### Identification of a crystal with a given volume per atom from among crystals of space group I4/mmm

Among 11 crystals of space group I4/mmm, one is sought whose volume per atom equals 18.296 Å³ within 1.000 Å³. The candidates are calculated one after the other with SevenNet-0 in SevenNet.

The mean atomic mass is known for every candidate and is given in the following table.

| candidate | mean atomic mass (u) |
|---|---|
| CsRb3I2Br2 | 100.37 |
| BaMn2P2 | 61.83 |
| Nd2ZnO4 | 59.69 |
| Cd4Ag5 | 109.89 |
| Ba4PbO5 | 83.65 |
| Zr2NbO6 | 41.26 |
| Rb2HfI2Cl4 | 82.78 |
| MnAl4Ni | 36.93 |
| ScAu2 | 146.30 |
| SrFe2P2 | 52.25 |
| MgPb2F6 | 61.41 |

Among crystals of space group I4/mmm, a higher mean atomic mass has in earlier results mostly gone with a larger volume per atom, and the search is guided accordingly.

1. The search begins with Zr2NbO6. Its volume per atom is calculated to be 11.096 Å³.
2. Since the value is too low, a candidate with a higher mean atomic mass is chosen, namely MgPb2F6 (61.41 u). The calculation gives 14.223 Å³.
3. The last two results, joined by a straight line, point to a mean atomic mass of about 87.66 u. The nearest candidate left is Ba4PbO5 (83.65 u), which gives 21.335 Å³.
4. The last two results suggest, by a linear estimate, a mean atomic mass of about 74.15 u. Rb2HfI2Cl4 is closest among those left, at 82.78 u. It yields 37.365 Å³.
5. The result for Rb2HfI2Cl4 moved away from the target, contrary to the rule of thumb. The mean atomic mass is therefore not all that determines the result. The search continues. Since the value is too high, a candidate with a lower mean atomic mass is chosen, namely BaMn2P2 (61.83 u). The calculation gives 18.833 Å³.

The search is thus complete: this crystal meets the requirement within the tolerance.